The task is to find the pressure at which TaVO5 (Pm) has a density of 6.078 g/cm³, within 0.010 g/cm³. For this, calculations are made with r2SCAN in the unnamed code. Calculations can be run only at the following settings: 0, 1.5, 3 and 4.5 GPa.

At 4.5 GPa, the first run gives 6.265 g/cm³. A value that is too high has been obtained. As pressure raises the density, the next run is made at 3 GPa. This run yields 6.177 g/cm³. From the last two runs, a straight line gives about 1.3 GPa for the target. The closest available setting, 1.5 GPa, is chosen, and 6.081 g/cm³ is found. The required accuracy has been reached, and the search is finished with three runs.